# Tuning the volume per atom of Rb2S (antifluorite) through the strain along [001] under uniaxial stress

The volume per atom of Rb2S (antifluorite) depends on the strain along [001] under uniaxial stress. We look for the strain along [001] under uniaxial stress that gives 37.61 Å³, within 0.02 Å³. For this we run PBEsol calculations in Quantum ESPRESSO 7.5. Only a fixed set of settings is available. These are 0, +0.75, +1.5 and +2.25 %.

We start at 0 %. The result is 37.23 Å³.

Our value is too low. It is known that stretching a crystal usually gives it more volume. This points to +0.75 % as the next setting. With +0.75 %, the value is 37.36 Å³.

A linear estimate from the last two runs points to about +2.19 %. We take the nearest setting, +2.25 %. The result is 37.62 Å³.

The value lies within the tolerance. We stop after three runs.